Crystals of three elements screened by minimum direct gap

The aim was to find which of 11 crystals of three elements had a minimum direct gap of 0.83 eV, within 0.04 eV. The minimum direct gap was calculated for one candidate at a time with optB88-vdW in CP2K. For each candidate, the formation energy from earlier calculations is given here.

| candidate | structure | formation energy (eV/atom) |
|---|---|---|
| Zr3SeS5 | R3 | -1.7883 |
| Si2PbN4 | P2_1/m | -0.3263 |
| WMo3Te8 | Imm2 | -0.1407 |
| Na2Cd3Se4 | P-43m | -0.7351 |
| Ge2Sb2Te5 | P-3m1 | -0.1202 |
| Sn4PbTe5 | I4/mmm | -0.3361 |
| ZrGeN2 | R-3m | -0.7678 |
| KBiS2 | R-3m | -1.0116 |
| WMo3S8 | Imm2 | -1.0712 |
| ZrHfS4 | P2/m | -1.8486 |
| GaInSe2 | P-6m2 | -0.5477 |

The choice of the next candidate was guided by earlier results for crystals of three elements: in these, a higher formation energy was mostly found together with a smaller minimum direct gap.

The first candidate was ZrGeN2, with a minimum direct gap of 1.23 eV. Since the value was too high, Si2PbN4 was calculated next, as its formation energy of -0.3263 eV/atom was higher. The result was 1.03 eV. To bring the value down, a higher formation energy was needed. Ge2Sb2Te5, with a formation energy of -0.1202 eV/atom, came next and gave 0.47 eV. This was too low, so a crystal with a lower formation energy came next: WMo3Te8, with a formation energy of -0.1407 eV/atom. It gave 0.85 eV. The search ended here, since this crystal was the one being looked for.